The biaxial strain in the (100) plane at which W2MoSi5Ge (Cm) reaches a desired mean nearest-neighbour distance

This search asks which biaxial strain in the (100) plane gives W2MoSi5Ge (Cm) a mean nearest-neighbour distance of 2.5799 Å, to within 0.0007 Å. Each step is a PBEsol calculation in GPAW. We can compute the crystal only at 0, +1, +2 and +3 %.

At 0 %, the calculation returns 2.5931 Å.

The search starts at an extreme setting, and the value there is too high. That leaves only one direction to go. Setting +2 % comes next and yields 2.5858 Å.

A straight line through the last two runs reaches the target at about +3.6 %. The nearest available setting is +3 %, and it gives 2.5796 Å.

The value falls inside the tolerance around the target, which ends the search after three runs.